We searched 10 crystals of two elements for one with an elastic constant C12 of 43.5 GPa, within 1.0 GPa, computing the elastic constant C12 of each candidate in turn with RPBE+D3 in GPAW 26.7.0.

Earlier calculations give the volume per atom of each candidate, listed below.

| candidate | volume per atom (Å³) |
|---|---|
| AlAs (wurtzite) | 23.242 |
| CdTe (wurtzite) | 35.309 |
| GaN (zinc blende) | 12.097 |
| GaSb (zinc blende) | 29.555 |
| AlSb (zinc blende) | 29.637 |
| GaAs (zinc blende) | 23.628 |
| AlAs (zinc blende) | 23.225 |
| GaP (zinc blende) | 21.060 |
| GaAs (wurtzite) | 23.637 |
| InP (wurtzite) | 26.108 |

Earlier results for crystals of two elements show that those with a larger volume per atom mostly have a lower elastic constant C12, which guides the choice among these candidates.

A first calculation for CdTe yields an elastic constant C12 of 29.5 GPa.

As this falls short of the target, we moved to AlSb, a crystal with a smaller volume per atom (29.637 Å³), which gives 39.3 GPa.

The last two results, taken on a straight line, call for a volume per atom near 27.206 Å³, and the best match remaining, InP with 26.108 Å³, gives 43.7 GPa.

That is close enough to the target, 43.5 GPa, and the search ends with this crystal after three runs.